**Adjusting thickness of a film with (110) faces to reach a specified density of states near the Fermi level in MoSiGe (I4mm)**

Which thickness of a film with (110) faces gives MoSiGe (I4mm) a density of states near the Fermi level of 0.681 states/eV per atom, to within 0.009 states/eV per atom? This is determined by calculations with PBE in CP2K. The structures used here come from an earlier relaxation with LDA. No settings other than 4.6, 6.8, 9.1 and 11.4 Å can be run.

The search begins at 11.4 Å, which gives 0.497 states/eV per atom.

Because the first run sat at the edge of the range and its value was too low, the search can only move in one direction. 6.8 Å is next and yields 0.679 states/eV per atom.

This matches the target within tolerance. Two runs in total.